At which pressure does the density of NbCo2 (P6_3/mmc) reach 9.693 g/cm³, within 0.030 g/cm³? We answered this with calculations using PBEsol in GPAW 26.7.0. Calculations are available only at 0, 5, 10 and 20 GPa, so the answer is limited to these settings.

A first calculation at 0 GPa yields 9.516 g/cm³.

It is known that pressure raises the density. As the value so far is too low, the search turned to 5 GPa, where the result was 9.693 g/cm³. The result falls within the tolerance, so no further runs are needed. In total the search took two runs.